On the thickness of a film with (010) faces at which GaAlAs2 (Cm) attains a prescribed ionisation energy

For GaAlAs2 (Cm), the aim is an ionisation energy of 5.671 eV, within 0.020 eV, and the quantity to be varied is the thickness of a film with (010) faces. The calculations were carried out at the PBEsol level in GPAW 26.7.0. Calculations are, however, available only at 4, 6, 8 and 10 Å, so the answer must be drawn from these settings alone.

At 6 Å, the calculation yields 5.405 eV. The result lies below the target, but one run cannot indicate the direction to move. A second run at 8 Å gives 5.395 eV. The change moved the value away from the target, and 4 Å, on the opposite side, is tried next. This yields 5.668 eV. The search ends at 4 Å, which gives 5.668 eV and thus meets the target of 5.671 eV. It required three runs.